Which biaxial strain in the (001) plane gives MnSeO4 (Cmcm) a volume per atom of 12.870 Å³, within 0.010 Å³? Runs with PBEsol in VASP 6.6.1 settle the question. Calculations are available only at the following settings: -2.25, -1.5, -0.75 and 0 %.

Starting at 0 %, the value comes out as 13.038 Å³. The value so far is too high. Since stretching a crystal usually gives it more volume, the next run uses -0.75 %, which gives 12.951 Å³. A straight line through the two latest runs gives about -1.45 %. Rounded to the nearest setting, -1.5 %, the run yields 12.867 Å³. The result meets the target of 12.870 Å³ within the tolerance, so no further run is needed. The search took three runs.